So, for Pt2Si (I4/mmm): which biaxial strain in the (001) plane brings its volume per atom to 15.569 Å³, to within 0.010 Å³? We'll work it out with MACE-MPA-0, using MACE 0.3.16. Keep in mind that the choices are -1, -0.5, +0.5 and +1 %. We can't do a run at any other setting.

Our first run is at −1 %, and it comes out at 15.529 Å³.

The value so far is too low, and we know that stretching a crystal usually gives it more volume. That points us to −0.5 %, which gives 15.565 Å³. So we're within the tolerance, and that ends the search.